Finding the strain along [11-20] under uniaxial stress that gives LaY2ScO6 (R3) the wanted uniaxial stress

At which strain along [11-20] under uniaxial stress does the uniaxial stress of LaY2ScO6 (R3) come to 3.6 GPa, within 0.4 GPa? We answer this with PBE calculations in Quantum ESPRESSO 7.5. The workflow supports runs at -2, -1, +1 and +2 % and at no other settings.

Our first run is at -1 % and gives -1.7 GPa.

With the value too low at this point, the physics helps: more stretching needs more tensile stress. Following that, the next setting is +2 %, which gave 3.6 GPa. With that, the result is within the tolerance and the search is done.